**Solving for share of Ti replaced by Hf: the mean nearest-neighbour distance of ZrTi3O8 (Pm)**

For ZrTi3O8 (Pm), we search for the share of Ti replaced by Hf at which the mean nearest-neighbour distance equals 1.8842 Å within 0.0050 Å. All runs use PBE in CP2K 2026.2. Only 0, 33.3, 66.7 and 100 % are available as settings for the runs.

We start at 33.3 % and obtain 1.8966 Å. Since the value is too high and the direction unknown, we add a run at 66.7 %. It returns 1.9376 Å. Since the step went the wrong way, we go to 0 % on the other side and get 1.8692 Å. The search ends without a match. Settings 0 % and 33.3 % lie next to each other and enclose the target 1.8842 Å, yet both miss the tolerance. We report 33.3 % as the closest, at 1.8966 Å, and estimate by linear interpolation that the target corresponds to about 18 %.

The table lists every run described above, in the order in which we make them.

```
share replaced (%)	mean nearest-neighbour distance (Å)
33.3	1.8966
66.7	1.9376
0	1.8692
```